Calculations with PBEsol in GPAW 26.7.0 serve to establish the pressure at which CuInS2 (I-42d) attains a volume per atom of 20.4 Å³, within 0.1 Å³. The available runs are restricted to the settings 0, 1.5, 3, 4.5 and 6 GPa.

The search starts at 0 GPa, where the result is 20.8 Å³. It is known that pressure lowers the volume per atom. With the present value too high, the appropriate next setting is 3 GPa, and it gives 20.1 Å³. A straight line through the last two runs reaches the target at about 1.7 GPa. The nearest available setting is 1.5 GPa, which gives 20.4 Å³. This lies within the tolerance, and the search is complete after three runs.